Among 12 crystals that contain barium, we looked for one with a band gap of 1.27 eV, within 0.20 eV. The band gap was calculated with WC in Elk, candidate by candidate. The crystal structures had been relaxed with PBE before these calculations. We already had the mean atomic mass of all candidates. Here it is.

```
candidate,mean atomic mass (u)
Ba2PbO4 (I4/mmm),78.0
BaAg2Se2 (I4/mmm),102.2
BaCd2Sb2 (P-3m1),121.1
BaZrO3 (cubic perovskite),55.3
BaSrCa4F12 (C2/m),34.1
Ba2TaBiO6 (R-3),76.1
BaCl2 (fluorite),69.4
Ba2SnO4 (I4/mmm),65.3
BaTiO3 (R3m),46.6
BaSrHf2O6 (P4/mmm),67.8
BaH2 (fluorite),46.4
BaF2 (fluorite),58.4
```

Among crystals that contain barium, a higher mean atomic mass had mostly gone with a smaller band gap in earlier results. We used this to choose.

A first calculation on Ba2SnO4 gave a band gap of 2.38 eV. This was too high. We picked Ba2PbO4, with a higher mean atomic mass of 78.0 u. The result was 1.20 eV. That was within the tolerance, so this crystal was the one sought. No more crystals were tried.